# Adjustment of strain along [0001] under uniaxial stress to meet a band gap specification for CuI (wurtzite)

The task is to locate the strain along [0001] under uniaxial stress at which CuI (wurtzite) reaches a band gap of 0.966 eV, with a tolerance of 0.004 eV. Calculations were done with PBEsol in Elk 10.4.9. The crystal structures had been relaxed with PBE before these calculations. Runs are available only at 0, +1, +2 and +3 %.

At 0 %, the starting point, the result is 1.024 eV. Run one was made at the end of the range and returned too high a value. That leaves settings on one side only. +2 % comes next and gives 0.967 eV. That is within tolerance of the target, so the search stops here.